At what share of Ge replaced by Si does the transverse speed of sound of Ge3N4 (I-43d) reach 4.13 km/s, to within 0.10 km/s? This is answered with a series of PET-OMat-S+D3(BJ) calculations in UPET. Calculations can be carried out only at 0, 16.7, 50, 83.3 and 100 %, so any answer is restricted to these settings.

The first run, at 83.3 %, gives 6.13 km/s. The value is above the target. With only one point, the direction is not yet known, so the next run is at 16.7 %, giving 4.47 km/s. A linear estimate from the last two results puts the target at roughly 3 %, so the next run is at 0 %. It gives 4.12 km/s. This lies within the tolerance, so the search ends.

For reference, the runs are tabulated below in the sequence in which they were made.

| share replaced (%) | transverse speed of sound (km/s) |
|---|---|
| 83.3 | 6.13 |
| 16.7 | 4.47 |
| 0 | 4.12 |